**A step-by-step search among crystals of space group I-4 that contain selenium for a target minimum direct gap**

Our task is to find a crystal. It should have a minimum direct gap of 0.80 eV, within 0.04 eV. The candidates are 13 crystals of space group I-4 that contain selenium, and we calculate them one by one with PBEsol in the unnamed code.

The next table shows one known value per candidate. It is the formation energy, taken from earlier calculations.

| candidate | formation energy (eV/atom) |
|---|---|
| AlGaHgSe4 | −0.5785 |
| Cd4HgSe5 | −0.4939 |
| ZnSiPbSe4 | −0.3903 |
| GaAgSiSe4 | −0.4185 |
| ZnSnPbSe4 | −0.3483 |
| ZnAg2SiSe4 | −0.3501 |
| Zn4BeSe5 | −0.6901 |
| GaCu2BiSe4 | −0.2697 |
| BeCd4Se5 | −0.6000 |
| GaCu2BSe4 | −0.2837 |
| AlGaCdSe4 | −0.6832 |
| Ga2CdSe4 | −0.5917 |
| ZnGePbSe4 | −0.3101 |

For crystals of space group I-4 that contain selenium, a higher formation energy mostly goes with a smaller minimum direct gap. Earlier results show this. It helps us pick the next candidate.

First we calculate AlGaCdSe4. The result is 1.78 eV.

This result is too high. So we pick a crystal with a higher formation energy. We choose ZnAg2SiSe4, whose formation energy is −0.3501 eV/atom. It gives 0.78 eV.

This is the crystal we were looking for. The search stops here.